We want to find the strain along [11-20] under uniaxial stress at which CaSi2 (R-3m) has a uniaxial stress of 2.9 GPa, to within 0.3 GPa, using r2SCAN in the unnamed plane-wave code. Because runs can only be done at -2.4, -1.2, +1.2 and +2.4 %, the question has to be settled at one of these settings.

At +1.2 %, the first calculation yields 1.4 GPa.

Our current value is too low. Physics points the way here: more stretching needs more tensile stress. Following that, we moved to +2.4 % and obtained 2.7 GPa.

That is close enough to the target of 2.9 GPa, and no further runs are needed.